**Determination of the biaxial strain in the (001) plane at which KCdSb (P4/nmm) attains a specified density**

Which biaxial strain in the (001) plane gives KCdSb (P4/nmm) a density of 4.84 g/cm³, to a tolerance of 0.01 g/cm³? Runs with WC in SIESTA settle the question. Results can be obtained at 0, +1, +2 and +3 % and at no other setting.

The search begins at +2 %, which gives 4.73 g/cm³. The last value was too low, and stretching a crystal usually lowers its density. Accordingly, 0 % is tried next and yields 4.84 g/cm³. That result lies within the tolerance, and the search is complete.